Among 15 crystals that contain potassium, the aim is a mean nearest-neighbour distance of 2.826 Å within 0.050 Å. Candidates are calculated one after another with PET-MAD-S 1.6+D3(BJ) in UPET. The following table lists the known mean atomic mass of every candidate.

```
candidate,structure,mean atomic mass (u)
CsK2Bi,Heusler,105.02
CsK3F4,Pm-3m,40.77
K2AgSbCl6,Fm-3m,52.05
KYS2,R-3m,48.03
K2TaNbO6,Fm-3m,44.80
K3PS4,I-42m,34.56
KSrCO3F,P-6m2,29.39
K2SnPbICl5,Pmmm,70.83
K5AuSbP,P6_3mc,68.15
K5NaS3,P-62m,34.96
K2TaNbO6,P4mm,44.80
RbK5F6,C2/m,32.91
KLaBr4,R-3m,82.94
K2AgP,Cmcm,54.26
CsKH2F4,I422,31.25
```

In earlier results for crystals that contain potassium, those with a higher mean atomic mass were mostly the ones with a larger mean nearest-neighbour distance. This is used to pick the next candidate.

First comes K2AgP, whose mean nearest-neighbour distance comes out as 2.878 Å. Too high. Moving to a lower mean atomic mass, the next choice is K2AgSbCl6 (52.05 u), which yields 2.844 Å. This is the crystal that was looked for, and the search ends here.